PBEsol calculations in the unnamed code are run on 9 films with (100) faces that contain chlorine, one at a time, until one shows a surface energy of 0.143 J/m² within 0.030 J/m².

Each candidate's mean nearest-neighbour distance is already available from earlier calculations, as shown here.

| candidate | crystal structure | film | mean nearest-neighbour distance (Å) |
|---|---|---|---|
| Na3LiAgBr2Cl3(100) | Imm2 | 4.0 Å | 2.537 |
| SrBiClO2(100) | Cmcm | 11.4 Å | 2.359 |
| Cs3Rb3IBr2Cl3(100) | Cmm2 | 8.7 Å | 3.425 |
| PbClF(100) | P4/nmm | 8.1 Å | 2.517 |
| K2Na3Cl5(100) | I4/mmm | 4.2 Å | 2.740 |
| SmClO(100) | P4/nmm | 3.9 Å | 2.403 |
| SrCl2(100) | Pnnm | 13.2 Å | 2.828 |
| CsCuBrCl2(100) | Cmcm | 7.2 Å | 2.625 |
| Sr2FeClO3(100) | P4/nmm | 9.7 Å | 2.230 |

Earlier results for films with (100) faces that contain chlorine show that those with a larger mean nearest-neighbour distance mostly have a lower surface energy. This guides the choice. The first candidate is SrCl2(100), with a surface energy of 0.261 J/m². This is too high, so the next candidate has a larger mean nearest-neighbour distance: Cs3Rb3IBr2Cl3(100), at 3.425 Å. It gives 0.150 J/m². With this result, the crystal fits the target of 0.143 J/m², and no further candidates are needed. The search took two runs.